This section determines the pressure at which the density of HfTiO4 (Pmmn) reaches 7.88 g/cm³, within 0.02 g/cm³. The question is answered by calculations with optB88-vdW in SIESTA 5.4.2. Only the settings 0, 2, 4 and 8 GPa are accessible to calculation.

The starting point is 0 GPa, which gives 7.56 g/cm³. The result so far is too low. The relation that pressure raises the density determines the side on which the search continues, and the calculation at 2 GPa yields 7.64 g/cm³. The last two runs, joined by a straight line, indicate the target at roughly 8.0 GPa. The closest setting that can be used is 8 GPa, where the result is 7.87 g/cm³. The target is thereby reached within the tolerance, and the search closes after three runs.